# Screening crystals of space group I-4m2 by volume per atom

The aim is to find, among 13 crystals of space group I-4m2, one with a volume per atom of 21.6 Å³, within 0.7 Å³. Candidates are calculated one by one with r2SCAN in VASP. Each candidate's mean atomic mass, known beforehand, is given below.

| candidate | mean atomic mass (u) |
|---|---|
| Ge4SnPb | 103 |
| Zr2Ge2SnC | 76 |
| NbAlO4 | 31 |
| NiCu2Ag | 73 |
| Sc2H2C | 21 |
| GeBiSbTe4 | 131 |
| Zr5HfSi2O16 | 39 |
| Zn2BeSeS2 | 47 |
| Zn3Se2S | 64 |
| ZrSiO4 | 31 |
| LaNbGe2O8 | 42 |
| ZrHf2SiO8 | 50 |
| Al2BAs3 | 48 |

Among crystals of space group I-4m2, a higher mean atomic mass has mostly gone with a larger volume per atom in earlier results. The choice follows this trend. The search starts with Al2BAs3, which gives 19.7 Å³. Too low. Next comes ZrHf2SiO8, with a higher mean atomic mass of 50 u. Result: 12.0 Å³. The result for ZrHf2SiO8 moved away from the target, against the rule of thumb. So the mean atomic mass is not all that counts. The search continues. Since the value is too low, Ge4SnPb is tried next for its higher mean atomic mass of 103 u. It gives 27.7 Å³. A linear estimate from the last two results gives a mean atomic mass of about 82 u. The closest remaining candidate is Zr2Ge2SnC, with 76 u. It gives 23.7 Å³. By a straight line through the two latest results, the target lies near a mean atomic mass of 62 u. Zn3Se2S, at 64 u, is nearest and gives 21.6 Å³. This crystal meets the target of 21.6 Å³, and the search ends after five runs.